We searched 10 crystals of space group I4/mcm that contain selenium for a lattice parameter c of 6.31 Å (tolerance 0.04 Å), calculating one candidate after another with r2SCAN in GPAW 26.7.0. For all candidates the mean atomic mass is already available:

```
candidate  mean atomic mass (u)
AlGaSe2                    63.7
CdPbSe2                   119.4
TlSe                      141.7
GaSe                       74.3
GaTlSe2                   108.0
ScTlSe2                   101.8
NaGaSe2                    62.7
GaHgSe2                   107.1
InSe                       96.9
GaInSe2                    85.6
```

Earlier results for crystals of space group I4/mcm that contain selenium suggest that the lattice parameter c is mostly larger where the mean atomic mass is higher, and the search uses this as a guide.

Starting with TlSe, we obtain 7.07 Å.

Above the target, hence a lower mean atomic mass: InSe, with 96.9 u, gives 6.81 Å.

The result is above the target, so we moved to AlGaSe2, whose mean atomic mass is lower at 63.7 u. It gives 6.19 Å.

Linearly, the target should lie at a mean atomic mass of about 70.1 u. The nearest remaining crystal is GaSe (74.3 u), which gives 6.26 Å.

From the last two runs, a linear estimate points to a mean atomic mass of about 81.9 u. GaInSe2, with 85.6 u, is closest among the rest and yields 6.32 Å.

That identifies the crystal sought, and no further candidates are needed.